### Thickness of a film with (100) faces and the electron affinity of GeO2 (P4_2/mnm)

The search described here concerns the thickness of a film with (100) faces at which the electron affinity of GeO2 (P4_2/mnm) attains 5.735 eV, allowing a deviation of 0.020 eV. It relies on calculations with HSE06@PBE, run in GPAW. The crystal structures used in these calculations had previously been relaxed with PBEsol. Calculations can be performed only at the following settings: 4.4, 6.6, 8.8 and 11.1 Å.

An initial calculation at 6.6 Å yields 5.884 eV. The result lies above the target. Since one run alone does not show which way to go, a further calculation follows at 8.8 Å. It yields 5.995 eV. The value moved away from the target. The direction is therefore reversed, and a run at 4.4 Å produces 5.745 eV. The value falls within the accepted tolerance, which brings the search to an end after three runs.

The table that follows lists each run in the order in which it was made.

| thickness (Å) | electron affinity (eV) |
|---|---|
| 6.6 | 5.884 |
| 8.8 | 5.995 |
| 4.4 | 5.745 |